This entry seeks the biaxial strain in the (001) plane at which Mn6NiPtN2 (P4/mmm) has an in-plane stress of 15.91 GPa. A deviation of 2.00 GPa is accepted. The runs use r2SCAN+rVV10 in the unnamed plane-wave code. Each run must use one of the settings -2.4, -1.2, +1.2 and +2.4 %.

A first calculation at +1.2 % yields 8.04 GPa. The value so far is too low. It is known that more stretching needs more tensile stress. The next setting is chosen on the side this points to. That setting is +2.4 %. It gives 15.04 GPa. The result matches the target of 15.91 GPa within the tolerance. The search stops after two runs.